I want to find the strain along [0001] under uniaxial stress at which BaTiO3 (R3m) has a band gap of 2.68 eV, to within 0.01 eV. The runs use PBEsol in ABINIT 10.8.3. All structures had first been relaxed using PBE. The calculations can be set up at -2, -1, 0, +1 and +2 %, and at no other settings.

At 0 % the result is 2.57 eV. This is below the target. To see how the value responds, I run at -1 % as well and get 2.50 eV. A linear estimate from the last two points puts the target near +1.6 %. I run at +2 %, the closest setting, and get 2.71 eV. Between 0 % and +2 % the value passes the target, so +1 % is next. It gives 2.64 eV. The target of 2.68 eV sits between the results for +1 % and +2 %, two neighbouring settings, and neither result is close enough. So the search stops here without a match. The closest run is +2 %, which gives 2.71 eV. A straight line between the two results would cross the target at about +1.6 %.

For reference, here are all of these runs in the order they were carried out.

```
strain (%),band gap (eV)
0,2.57
-1,2.50
2,2.71
1,2.64
```